PBE+D3 calculations in CP2K, one candidate at a time, seek a band gap of 1.74 eV (within 0.20 eV) among 11 films that contain oxygen. Values of mean nearest-neighbour distance for the candidates, taken from earlier calculations:

| candidate | crystal structure | film | mean nearest-neighbour distance (Å) |
|---|---|---|---|
| Cd2As2O7(110) | C2/m | 11.1 Å | 1.8163 |
| Bi2SO2(100) | I4/mmm | 5.7 Å | 2.4069 |
| Sr2CuO3(001) | Immm | 12.7 Å | 2.1586 |
| SnO2(0001) | P3_221 | 10.4 Å | 1.9624 |
| Al2O3(100) | C2/m | 11.6 Å | 1.7948 |
| GeO2(001) | P4_12_12 | 7.2 Å | 1.7280 |
| GeSnO4(010) | Cmmm | 13.3 Å | 1.9578 |
| SrCO3(001) | Pnma | 12.7 Å | 1.5561 |
| CsO2(100) | I4/mmm | 4.5 Å | 1.9167 |
| CuBiTeO(100) | P4/nmm | 6.0 Å | 2.3953 |
| BAsO4(100) | I-4 | 4.5 Å | 1.5039 |

For films that contain oxygen, earlier results link a larger mean nearest-neighbour distance mostly to a smaller band gap. The search uses this to choose candidates.

BAsO4(100) comes first and gives 2.61 eV.

This is too high, so a crystal with a larger mean nearest-neighbour distance comes next: GeO2(001), with 1.7280 Å. It gives 2.08 eV.

A linear estimate from the last two results places the target near a mean nearest-neighbour distance of 1.8718 Å. The closest remaining candidate is CsO2(100), at 1.9167 Å, giving 0.00 eV.

A straight line through the last two results puts the target at a mean nearest-neighbour distance of about 1.7588 Å. Of those left, Al2O3(100) comes nearest (1.7948 Å) and gives 4.43 eV.

The last two results, joined by a straight line, reach the target at a mean nearest-neighbour distance of about 1.8688 Å. Of the remaining crystals, Cd2As2O7(110) with 1.8163 Å is closest. It gives 1.80 eV.

With the result inside the tolerance of the target, this crystal is the one sought. The search took five runs.